The task is to find, among 11 crystals that contain strontium, a crystal with a formation energy of -2.4604 eV/atom give or take 0.0900 eV/atom. We work through the candidates one by one, using r2SCAN in VASP. The table below gives the volume per atom for each candidate, taken from earlier calculations.

| candidate | structure | volume per atom (Å³) |
|---|---|---|
| Sr3Cd2O5 | Immm | 16.203 |
| BaSrH3NO6 | P-6 | 12.157 |
| SrSnO3 | Pnma | 13.328 |
| Sr2HfTiO6 | I4/m | 12.772 |
| SrIr2PbO6 | P-6m2 | 13.684 |
| Ba2SrSn3O9 | P-3m1 | 13.915 |
| Sr2SnO4 | I4/mmm | 14.922 |
| RbSrAu10 | P6/mmm | 21.648 |
| SrPd | Cmcm | 27.255 |
| SrIn2 | P6/mmm | 31.061 |
| BaSrSb2O6 | Cm | 14.791 |

Earlier results for crystals that contain strontium show that those with a larger volume per atom mostly have a higher formation energy as well. We use this to guide the choice among the candidates.

1. The search opens with SrPd, whose calculated formation energy is -0.6081 eV/atom.
2. That is too high, so next we take a crystal with a smaller volume per atom: Sr3Cd2O5, whose volume per atom is 16.203 Å³. It gives -2.1696 eV/atom.
3. From a straight line through the previous two results, the target should sit at a volume per atom near 14.145 Å³. The best match left is Ba2SrSn3O9, whose volume per atom is 13.915 Å³, and it gives -2.4926 eV/atom.

That makes this crystal the one we wanted, and the search is done.